Selecting by defect formation energy among molybdenum vacancies in crystals that contain selenium

In this section I look among 11 molybdenum vacancies in crystals that contain selenium for one whose defect formation energy is 3.311 eV, to within 0.090 eV. Each candidate was calculated in turn with rev-vdW-DF2, using VASP 6.6.1. I begin with the outward shift of the neighbours of the candidates, known from earlier calculations and given in the table below.

| candidate | crystal structure | defect | mean outward shift of neighbours (Å) |
|---|---|---|---|
| HfMoTeSe3 | P3m1 | Mo vacancy, cell of 23 atoms | 0.0 |
| WMo3Te6Se2 | P3m1 | Mo vacancy (site 1 of 3), cell of 35 atoms | -0.1 |
| NbWMo2Se8 | Pmm2 | Mo vacancy (site 2 of 2), cell of 23 atoms | 0.0 |
| Mo2Te3Se | P-6m2 | Mo vacancy (site 1 of 3), cell of 35 atoms | -0.1 |
| WMo2Se2S4 | P3m1 | Mo vacancy (next to 6 S), cell of 35 atoms | 0.0 |
| WMoTe3Se | P3m1 | Mo vacancy, cell of 23 atoms | 0.0 |
| WMoTe2SeS | P3m1 | Mo vacancy (next to 3 Se and 3 Te), cell of 35 atoms | 0.0 |
| Mo4Te6SeS | P3m1 | Mo vacancy (site 2 of 4), cell of 35 atoms | -0.1 |
| WMoSe4 | P-6m2 | Mo vacancy, cell of 23 atoms | -0.1 |
| NbMoSe4 | P-6m2 | Mo vacancy, cell of 23 atoms | 0.0 |
| Mo4Te2SeS5 | P3m1 | Mo vacancy (site 4 of 4), cell of 35 atoms | 0.0 |

Earlier results for molybdenum vacancies in crystals that contain selenium show that those with a larger outward shift of the neighbours mostly have a higher defect formation energy. I use this to guide the choice of the next candidate.

The first candidate is the Mo vacancy in Mo4Te2SeS5, with a defect formation energy of 5.372 eV.

Since the value exceeds the target, the next candidate should have a smaller outward shift of the neighbours. I chose the Mo vacancy in WMo3Te6Se2 (-0.1 Å) and obtained 3.256 eV.

The search is over: this is the crystal that meets the target of 3.311 eV.